The target is an effective electron mass of 0.52 mₑ, within 0.04 mₑ, and the candidates are 12 crystals that contain oxygen. Calculations with AM05 in SIESTA 5.4.2 are run for one candidate after another.

Previous calculations have determined the band gap of each candidate. These values are collected in the table below.

```
candidate      structure  band gap (eV)
CaO            rock salt          3.557
Mg2SiSnO6             Cm          2.004
InGaZnO4             R3m          1.242
Ba2Hf4SnPbO12       Pmm2          3.192
Lu2CdSiO6            R-3          3.110
CO2               P6_222          6.003
AlGa2InO6             R3          2.418
RbZn2BBr2O3          R32          4.033
Mg3CdO4             P3m1          1.228
LuAl2InO6             R3          2.680
ZnIn2O4           spinel          1.255
AgSbO2              C2/m          1.523
```

Among crystals that contain oxygen, a larger band gap has mostly gone with a larger effective electron mass in earlier results. This trend guides the choice of candidates.

Starting with AlGa2InO6, the calculated effective electron mass is 0.23 mₑ. To bring the value up, the next candidate should have a larger band gap. The choice is CaO, at 3.557 eV, which gives 0.54 mₑ. This crystal is the one that was looked for, so the search ends here.